# Finding the biaxial strain in the (001) plane that gives BaTiO3 (Amm2) the in-plane stress we want

The question here is at which biaxial strain in the (001) plane the in-plane stress of BaTiO3 (Amm2) reaches 3.0 GPa, within 0.3 GPa. We'll answer it with PBE calculations in VASP 6.6.1. We can only run it at -1, -0.5, +0.5 and +1 %, so those are the settings to pick from.

First try: −1 %, which gives −3.2 GPa. The value so far is too low, and we know that more stretching needs more tensile stress. That points us to −0.5 %, which gives −1.5 GPa. A straight line through the last two runs hits the target at about +0.82 %. The nearest setting we can use is +1 %, which gives 2.9 GPa. That's within the tolerance of the target, so we can stop here.